### Effect of strain along [1-100] under uniaxial stress on the transverse strain of VWCN (P3m1)

The question is which strain along [1-100] under uniaxial stress brings the transverse strain of VWCN (P3m1) to 0.39 %, within 0.04 %. It is answered with PBEsol in VASP. Values are available at -1.6, -0.8, +0.8 and +1.6 %. Other settings have no entries.

First run: at -0.8 %, 0.21 %. The last value was too low. It is known that a crystal that is stretched in one direction usually shrinks across it. The next run therefore uses -1.6 %, and the result is 0.42 %. The target is met within the tolerance. The search ends after two runs. By interpolation between the runs, the value 0.39 % lies at about -1.486 %.